Among 11 crystals that contain bismuth, we look for a maximum zone-centre phonon frequency without LO shift of 285.99 cm⁻¹, allowing a tolerance of 20.00 cm⁻¹. The maximum zone-centre phonon frequency without LO shift is computed with PBEsol in the unnamed plane-wave code, one candidate at a time.

Earlier calculations provide the volume per atom for every candidate. These values are collected below.

| candidate | structure | volume per atom (Å³) |
|---|---|---|
| LaNiBi | half-Heusler | 24.262 |
| Li4Ag2PbBi | R3m | 18.590 |
| CaCuBi | half-Heusler | 23.711 |
| TaNbBi2O8 | P2 | 13.114 |
| K2NbBiO6 | Pmm2 | 13.774 |
| SrBiSbO6 | P312 | 15.231 |
| Gd2BiN | P4/nmm | 23.292 |
| Ga2In2BiP3 | Cm | 25.229 |
| Bi2SeCl2O | P-4m2 | 22.503 |
| Cs3Bi2Br9 | P-3m1 | 37.987 |
| Lu2BiN | P4/nmm | 21.207 |

For crystals that contain bismuth, earlier results indicate that the maximum zone-centre phonon frequency without LO shift is mostly lower when the volume per atom is larger. The search makes use of this.

1. Starting with TaNbBi2O8, we obtain a maximum zone-centre phonon frequency without LO shift of 744.05 cm⁻¹.
2. This is too high, so a crystal with a larger volume per atom comes next: Ga2In2BiP3, whose volume per atom is 25.229 Å³. It gives 339.01 cm⁻¹.
3. The value exceeds the target, so we turn to a larger volume per atom and calculate Cs3Bi2Br9 (37.987 Å³), which yields 187.60 cm⁻¹.

The search ends here without a match for the target of 285.99 cm⁻¹. The results obtained so far, read alongside the guiding rule, indicate that the wanted crystal should have a volume per atom between 25.229 Å³ and 37.987 Å³. No candidate that remains untried has a volume per atom in this interval. Of the crystals computed, Ga2In2BiP3 came closest, with a value of 339.01 cm⁻¹.